Finding the pressure that gives Cr2FeRuN (P4/mmm) a target mean nearest-neighbour distance

The task is to find the pressure at which Cr2FeRuN (P4/mmm) has a mean nearest-neighbour distance of 2.038 Å, within 0.001 Å. Calculations with PBE in GPAW provide the answer. Only the settings 0, 1.5, 3 and 4.5 GPa are available for runs.

A first calculation at 4.5 GPa gives 2.031 Å. So far the result is too low. We know that pressure usually brings the atoms closer together. This tells us which side to search, and the next run uses 3 GPa, which gives 2.034 Å. Drawing a straight line through the last two results puts the target near 1.0 GPa. The run at 1.5 GPa, the nearest setting, gives 2.038 Å. With this result the search is complete.